## A target elastic constant C12 among crystals of space group I4/mmm that contain ruthenium

Our target is an elastic constant C12 of 181.22 GPa, within 3.00 GPa, among 9 crystals of space group I4/mmm that contain ruthenium. The elastic constant C12 is calculated one crystal at a time with PBEsol in the unnamed plane-wave code. The table lists the formation energy of each candidate, as known from earlier calculations.

```
candidate	formation energy (eV/atom)
TaAl2Ru	-0.182
NiRu2Si6	-0.389
AgRu3	0.538
Nb7Ru	-0.130
ThRu2Sn2	-0.299
NiCu2Ru	0.286
Al4Co2RhRu	-0.751
Ta2CuRu	-0.071
ZrRu2Si2	-0.811
```

The choice is guided by earlier results for crystals of space group I4/mmm that contain ruthenium, in which those with a higher formation energy mostly have a higher elastic constant C12. The first candidate, ThRu2Sn2, comes out at 152.63 GPa. Since the result is below the target, we pick Nb7Ru, with a higher formation energy of −0.130 eV/atom. Result: 179.80 GPa. So this is the crystal we wanted, and the search ends here.